Identification of a crystal of prescribed band gap among crystals that contain zinc

The question is which of 15 crystals that contain zinc has a band gap of 2.0 eV, within 0.1 eV. Candidates were calculated one after another with PBE using GPAW 26.7.0. Relaxation of the crystal structures had been carried out with PBEsol before these calculations. Each candidate's mean atomic mass, known beforehand, is shown below.

```
candidate     structure  mean atomic mass (u)
ZnAlRe2          P4/mmm                   116
CaZnTeSe            R3m                    78
CaZn2Sb2          P-3m1                    83
ZnCrSi               C2                    48
MgZnO2               C2                    30
MgZn4CdO6          P3m1                    41
MgZn2SnO4            P1                    42
Zn2Hg4Te3S3          Pm                   118
ZnFe2HgSb4        P-3m1                   108
Mg5ZnO6           P-3m1                    24
Zn3Pt2         P6_3/mmc                   117
Zn2Pb2Te2SeS       P3m1                   114
Na2Zn2S3         P2_1/c                    39
Zn5Ni4Pt           C2/m                    76
MgZn3O4              Cm                    36
```

Earlier results for crystals that contain zinc show that those with a higher mean atomic mass mostly have a smaller band gap. This relation was used to guide the choice of candidates.

The calculation for MgZn4CdO6, taken first, gave 0.4 eV. This result is too low, so a candidate with a lower mean atomic mass was taken next: Mg5ZnO6, with a mean atomic mass of 24 u. It gave 3.5 eV. A straight line through the last two results places the target at a mean atomic mass of about 32 u. Of the remaining candidates, MgZnO2 comes nearest (30 u), and it gave 1.9 eV. With this, the sought crystal was found after three runs in total.